Target: a lattice parameter b of 17.651 Å for HfI2F2 (Cmmm), within 0.040 Å. Variable: pressure. Method: PBE+D3(BJ) in GPAW. For this search, runs are limited to 0, 0.5, 1 and 1.5 GPa.

The first run, at 0.5 GPa, gives 17.776 Å. The current value is too high. Since pressure usually shortens the lattice parameters, the next run moves to 1 GPa, which gives 17.563 Å. Between 0.5 GPa and 1 GPa there is no further setting, and the target of 17.651 Å lies between their two results. Neither result is within the tolerance. The best available result is 17.563 Å for 1 GPa. A straight line through both results crosses 17.651 Å at about 0.79 GPa.